At which strain along [110] under uniaxial stress does the uniaxial stress of MgGa4CdO8 (F-43m) come to −3.91 GPa, to within 0.40 GPa? This question is addressed through PBEsol calculations carried out in VASP 6.6.1. The runs are restricted to -2, -1, +1 and +2 %, and no other settings are available.

The initial run was made at −1 % and produced −1.83 GPa. Because more stretching needs more tensile stress, a value that is too high indicates which side of the range to pursue. The run at −2 % was chosen on that basis and yields −3.74 GPa. This lies within the tolerance of the target, and the search is concluded after two runs.